## Adjusting strain along [11-20] under uniaxial stress to reach a set uniaxial stress for SiGe (P-6m2)

For SiGe (P-6m2), the strain along [11-20] under uniaxial stress giving a uniaxial stress of 2.86 GPa within 0.30 GPa is sought by calculation (PBEsol, VASP 6.6.1). Available settings for the runs: -2, -1, +1 and +2 %. No other values can be run.

Initial setting -2 %. Result: -3.18 GPa. Value too low at this point. Because more stretching needs more tensile stress, the correction points toward +1 %. Run at +1 %: 1.49 GPa.

A linear estimate gives about +1.9 %. Run at +2 %, nearest possible: 2.90 GPa. That meets the target 2.86 GPa within tolerance. Search stopped after three runs.